At which biaxial strain in the (001) plane does the strain normal to the plane of Ta5NbSb2 (P-4m2) come to 0.605 %, to within 0.100 %? Calculations with PBE in VASP 6.6.1 are used to find out. Permitted settings for the runs: -2, -1, +1 and +2 %.

A first calculation at -2 % yields 1.264 %. So far the value is too high. It is known that a crystal that is stretched in a plane usually gets thinner across it. The next setting is therefore -1 %, which gives 0.609 %. The result is within the tolerance, so no further runs are needed. Total: two runs.